Finding the biaxial strain in the (0001) plane that gives SiO2 (P3_221) the wanted minimum direct gap

The question is at which biaxial strain in the (0001) plane the minimum direct gap of SiO2 (P3_221) reaches 5.882 eV, within 0.008 eV. We answer it with PBE calculations in VASP 6.6.1. Runs exist for -2, -1, 0, +1 and +2 %. Those are the only settings we can pick from.

We start at 0 % and get 5.968 eV. That's over the target, and a single run doesn't show the direction. So we try -2 %, and that gives 6.042 eV. If we draw a straight line through the last two runs, it reaches the target at about +2.3 %. The nearest setting we can use is +2 %, and that gives 5.881 eV. That is within the tolerance, so the search ends here, after three runs.

For reference, here is every run in the order it was made.

| strain (%) | minimum direct gap (eV) |
|---|---|
| 0 | 5.968 |
| -2 | 6.042 |
| 2 | 5.881 |